# Finding a crystal with a chosen Young's modulus among crystals that contain zinc

To find which of 14 crystals that contain zinc has a Young's modulus of 73 GPa within 7 GPa, I calculated the Young's modulus for one candidate at a time with rigid-ion Morse in LAMMPS 22 Jul 2025.

Here are the volumes per atom of the candidates, taken from calculations done before:

| candidate | structure | volume per atom (Å³) |
|---|---|---|
| CaZn2O3 | I4/mmm | 11.0 |
| MgZnO2 | P4/nmm | 9.3 |
| ZrZnO3 | R-3 | 11.7 |
| ZnSiO3 | C2/m | 9.6 |
| MgZnO2 | R-3m | 9.3 |
| MgZnGeO4 | Cm | 12.0 |
| Mg2Zn2GeSn3O12 | R3 | 11.0 |
| CaZn3O4 | C2/m | 10.3 |
| MgZnSi2O6 | Cm | 10.0 |
| Mg2Zn2SiSnO8 | C2/m | 10.7 |
| Mg3Zn2O5 | R-3m | 9.3 |
| Mg3Zn4O7 | R3m | 11.8 |
| MgZn4O5 | R3m | 11.7 |
| Mg2Zn3O5 | Imm2 | 11.8 |

Looking at earlier results for crystals that contain zinc, the ones with a larger volume per atom mostly show a lower Young's modulus, so the volume per atom serves as a guide in the choice.

The calculation for Mg2Zn2GeSn3O12, the first candidate, gives 178 GPa. To bring the value down, the next candidate needs a larger volume per atom. That is MgZnGeO4, with 12.0 Å³, which gives 73 GPa. So this crystal is the one, found after two runs.